Screening crystals that contain zinc for a target formation energy

Which of 11 crystals that contain zinc has a formation energy of -1.6227 eV/atom, within 0.0700 eV/atom? The formation energy is calculated for one candidate at a time with PBE in VASP. Known values of mean nearest-neighbour distance, from earlier calculations, are collected in the table below for all candidates.

| candidate | structure | mean nearest-neighbour distance (Å) |
|---|---|---|
| Mg2ZnCdSe4 | P-42m | 2.549 |
| Zn4SO3 | P-43m | 2.068 |
| Zn3Cd2SeS4 | R3m | 2.432 |
| MgZn2O3 | R3 | 1.994 |
| Ba2ZnSeO6 | Fm-3m | 2.102 |
| KMg2Zn2AsO3 | Amm2 | 2.115 |
| EuZn2AsP | P3m1 | 2.604 |
| ZnSnO2 | P3m1 | 2.093 |
| ZnNi2Re | Pmmm | 2.556 |
| Zn3AlInPt3 | Amm2 | 2.615 |
| ZnPbSbP | Pmm2 | 2.563 |

In earlier results for crystals that contain zinc, those with a larger mean nearest-neighbour distance were mostly the ones with a higher formation energy. This is used to pick the next candidate.

The first candidate is ZnNi2Re, with a formation energy of -0.0088 eV/atom. Since the result is too high, the next candidate has a smaller mean nearest-neighbour distance. MgZn2O3, with 1.994 Å, gives -1.8508 eV/atom. From a linear estimate through the last two results, the target lies near a mean nearest-neighbour distance of 2.064 Å. The closest remaining candidate is Zn4SO3, at 2.068 Å, which gives -1.1996 eV/atom. No untried candidate has a mean nearest-neighbour distance between 1.994 Å and 2.068 Å, which is where the results and the search rule place the wanted crystal. The search therefore stops here. Of the crystals computed, MgZn2O3 came closest, with -1.8508 eV/atom.